At what strain along [001] under uniaxial stress does InAs (zinc blende) reach a transverse strain of 0.392 %, to within 0.070 %? To find out, we run PBEsol calculations in ABINIT 10.8.3 at several settings. Calculations are possible at -2, -1, +1 and +2 %, and at no other settings.

Our first setting is +1 %, which gives −0.362 %.

The result so far is too low. Since a crystal that is stretched in one direction usually shrinks across it, the next run moves to −1 %, which gives 0.375 %. At −1 % we reach 0.375 %, so the target is met. In all, two runs were needed.